Calculations with r2SCAN, performed in GPAW 26.7.0, are used to locate the biaxial strain in its plane at which WS2 (single layer) has a minimum direct gap of 1.93 eV, within 0.01 eV. Within this study, a crystal can be computed at -0.75, 0, +0.75 and +1.5 % only.

A first calculation at +0.75 % yields 1.82 eV. This is too low, and a single run does not show which way to go, so a second run is made at 0 %. It gives 1.92 eV. The value is acceptably close to 1.93 eV, and no further runs are required.